Using PBEsol in Quantum ESPRESSO, we calculate the formation energy of one candidate after another from 12 crystals that contain titanium until one comes within 0.0900 eV/atom of −0.6919 eV/atom. The table below lists the volume per atom of each candidate, taken from earlier calculations.

| candidate | structure | volume per atom (Å³) |
|---|---|---|
| ZrHfTi4N6 | Pm | 10.140 |
| BaTi2SnO6 | P4/mmm | 12.232 |
| HfTiN2 | Pmmn | 10.431 |
| TiAu | P4/nmm | 16.394 |
| ZrTiN2 | P4/mmm | 10.687 |
| TiPtSi2 | Pmn2_1 | 14.138 |
| Li7TiO6 | R3 | 8.847 |
| Ti2C | R-3m | 12.837 |
| Mg2TiGeO6 | R3 | 9.978 |
| Sc7Ti | P-6m2 | 22.512 |
| Ti5C2N3 | R-3m | 9.532 |
| ZrTi3N4 | Pm-3m | 10.034 |

The choice is guided by earlier results for crystals that contain titanium, in which those with a larger volume per atom mostly have a higher formation energy as well.

1. We start with ZrTi3N4. Its formation energy is −1.8899 eV/atom.
2. Since the value falls short of the target, the next candidate should have a larger volume per atom. This is TiAu, at 16.394 Å³, which yields −0.4734 eV/atom.
3. The last two results, taken on a straight line, point to a volume per atom of about 15.413 Å³. We therefore take TiPtSi2, whose volume per atom of 14.138 Å³ is nearest, and obtain −0.6513 eV/atom.

The result fits the target, so this is the crystal in question. In all, three runs were made.